At what strain along [001] under uniaxial stress is the mean nearest-neighbour distance of RbNaS (P4/nmm) equal to 2.9977 Å, within 0.0010 Å? PET-MAD-S 1.6 calculations in UPET give the answer. The search is limited to -1, -0.5, 0, +0.5 and +1 %, as runs at other settings are not possible.

The search starts at +1 %, with a result of 3.0082 Å. So far the result is too high. Because stretching a crystal usually moves its atoms apart, the search moves to 0 %, which gives 2.9970 Å. That result is close enough to 2.9977 Å. The search stops after two runs.